### Step by step: choosing the pressure for a wanted mean nearest-neighbour distance in Pt2SiGe (Pmn2_1)

For Pt2SiGe (Pmn2_1), we looked for the pressure at which the mean nearest-neighbour distance was 2.444 Å, give or take 0.004 Å. We ran PBEsol in CP2K at one setting after another. We restricted ourselves to 0, 5, 10 and 20 GPa, because no calculations could be carried out at any other setting.

We began with a run at 0 GPa, which gave 2.471 Å.

At this point the value was too high. We knew that pressure usually brings the atoms closer together, so we chose 10 GPa as the next setting, on the side that this pointed to. It gave 2.452 Å.

The value moved toward the target but did not reach it. We went further to 20 GPa, which gave 2.433 Å.

No available setting gave a value within the tolerance. The target of 2.444 Å was between the results for 10 GPa and 20 GPa, and since these two were neighbours, there was nothing left to test between them. We recorded 10 GPa as the closest, with 2.452 Å, and noted that a straight line between the two results crossed the target at about 14.2 GPa.